### Mo (bcc): adjusting pressure to reach a set lattice parameter a

The lattice parameter a of Mo (bcc) should come to 3.1627 Å, within 0.0010 Å. The pressure that achieves this is sought with CHGNet 0.3.0 in the chgnet package. Runs are possible only at 0, 1.5, 3 and 6 GPa.

Run one: 0 GPa, giving 3.1688 Å.

Because pressure usually shortens the lattice parameters, a value that is too high calls for a move toward 1.5 GPa. There the result is 3.1625 Å. This lies within the tolerance. Done in two runs.